Which of 10 crystals that contain silicon has a minimum direct gap of 6.2 eV, within 0.2 eV? I calculate the minimum direct gap with vdW-DF in SIESTA, one candidate at a time. The geometries used here had been relaxed with PBEsol in advance.

Below, the candidates are listed with their known mean atomic mass.

```
candidate           mean atomic mass (u)
Li2BeSiO4 (C222_1)                  14.4
MgSiO3 (C2/m)                       20.1
Si3Ge3SnC (Cm)                      54.1
SiGeO4 (P2_1)                       27.5
ZrSiC2 (R3m)                        35.8
Si3GeSn2 (I-4m2)                    65.7
HfSiC2 (R3m)                        57.6
BaAlSiH (P3m1)                      48.4
Si3SnO8 (P2/m)                      27.6
SiC (R3m)                           20.0
```

Among crystals that contain silicon, those with a higher mean atomic mass have mostly shown a smaller minimum direct gap in earlier results. I relied on this when selecting candidates.

My first calculation is for Si3GeSn2 and gives 0.4 eV. That is too low, so I take a crystal with a lower mean atomic mass next: Li2BeSiO4, with 14.4 u. It gives 6.1 eV. It matches the target of 6.2 eV, so the search ends with this crystal.